### Which biaxial strain in the (11-20) plane brings GeSnSe2 (R-3m) to the wanted density?

We look for the biaxial strain in the (11-20) plane at which the density of GeSnSe2 (R-3m) reaches 5.65 g/cm³, within 0.02 g/cm³, and answer this with PET-OMat-S calculations in UPET 0.3.1. At present the workflow accepts just the settings -3, -1.5, 0, +1.5 and +3 %.

Our first run uses 0 % and returns 5.75 g/cm³. The current value is too high, and stretching a crystal usually lowers its density. The next run therefore uses +3 % and returns 5.54 g/cm³. A straight line through the last two runs reaches the target at about +1.4 %. The nearest available setting is +1.5 %, and it gives 5.64 g/cm³. The search ends here: +1.5 % gives 5.64 g/cm³, which meets the target.

We list the runs from this report in the table below, keeping the order in which they were made.

```
strain (%),density (g/cm³)
0,5.75
3,5.54
1.5,5.64
```